Using PBEsol in Elk, we calculate the effective hole mass of 14 crystals of three elements one by one until one reaches 0.69 mₑ within 0.03 mₑ. Relaxation of the structures was done earlier, with r2SCAN. Earlier calculations have already provided the minimum direct gap of every candidate:

```
candidate,minimum direct gap (eV)
ScPdP (half-Heusler),1.0
ZrSO (half-Heusler),1.5
AlInP2 (P3m1),1.5
InAlSb2 (P3m1),0.3
GaBP2 (P-4m2),0.7
LuTaO4 (P-4m2),2.7
Ca2SO (P4/mmm),2.2
CsBaH3 (cubic perovskite),2.0
ScPdAs (half-Heusler),0.5
TiIrSb (half-Heusler),1.7
NbRuAs (half-Heusler),1.5
CsCaH3 (cubic perovskite),2.9
KAgI2 (P-3m1),2.2
TiIrAs (half-Heusler),0.7
```

Earlier results show that for crystals of three elements the minimum direct gap and the effective hole mass mostly rise together: a larger minimum direct gap, a larger effective hole mass. The choice follows this rule.

ScPdP comes first and gives 0.23 mₑ.

Since the value is too low, we pick CsBaH3, whose minimum direct gap is larger at 2.0 eV. The result is 0.71 mₑ.

With the target, 0.69 mₑ, met, this is the crystal sought. The search ends after two runs.